Target: a volume per atom of 22.95 Å³ for Li2GeS3 (Cc), within 0.20 Å³. The share of S replaced by Se is varied. Runs use PBE in the unnamed plane-wave code. Runs are available only at 0, 33.3, 66.7, 83.3 and 100 %.

Starting at 0 % gives 20.79 Å³. The first run used the setting at the end of the range, and its value was too low. Only settings on one side remain. The next run uses 33.3 % and gives 21.92 Å³.

The last two runs, joined by a straight line, point to about 64 %. The closest available setting is 66.7 %, which gives 22.96 Å³. This is within the tolerance. The search ends.